This search looked among 12 crystals that contain germanium for one with a mean nearest-neighbour distance of 2.6067 Å, within 0.0300 Å. Candidates were calculated one after another using optB88-vdW in SIESTA. Known values of mean atomic mass for the candidates are listed below.

| candidate | structure | mean atomic mass (u) |
|---|---|---|
| GeSb2S4 | R3m | 63.48 |
| TiGe2 | I4/mmm | 64.38 |
| Ge3Sn3N8 | Pm | 49.01 |
| LaIr3Ge2 | P6/mmm | 143.47 |
| GeO | Cmc2_1 | 44.31 |
| NiGe | CsCl type | 65.66 |
| Ge3Sn3N8 | Imm2 | 49.01 |
| Pt4SiGe3 | Pm | 128.29 |
| GeSb4Te7 | P-3m1 | 121.07 |
| Ta3Si4Ge2 | C222 | 88.94 |
| SiGe2Sn | P-4m2 | 73.01 |
| GeC3O8 | C2 | 19.72 |

Earlier results for crystals that contain germanium showed that those with a higher mean atomic mass mostly had a larger mean nearest-neighbour distance. This guided the choice of candidates.

The search started from Ge3Sn3N8 (Pm), which gave 1.9353 Å.

The value fell short of the target, so the search moved to a higher mean atomic mass, taking Ta3Si4Ge2 (88.94 u). It gave 2.6010 Å.

This crystal satisfied the target within the tolerance, and no further candidates were checked.